Goal: a lattice parameter a of 3.92 Å (within 0.01 Å) for Al2TeSe (single layer), reached by changing the share of Te replaced by S. Calculations were done with PET-MAD-S 1.6+D3(BJ) in UPET. Runs were only possible at 0, 33.3, 66.7 and 100 %.

A first run was made at 33.3 % and gave 3.83 Å.

The value fell short of the target. To find the direction, we added a run at 0 % and obtained 3.92 Å. The value was within the tolerance, so we stopped after two runs.